This study addressed the pressure required for a change in volume per atom of −3.6 % in IrMoO4 (Cmmm), within 0.2 %. The change in volume per atom was calculated with PBE using the unnamed plane-wave code. Only the settings 5, 10, 15 and 20 GPa were available for the calculations.

At 20 GPa, the initial run resulted in −6.6 %.
With the first result too low at an end of the available range, all remaining candidates lay on a single side. 15 GPa was tried next and gave −5.2 %.
A straight line through the last two runs reached the target at about 9.3 GPa. The nearest available setting, 10 GPa, gave −3.6 %.
With this value within the tolerance, the search ended.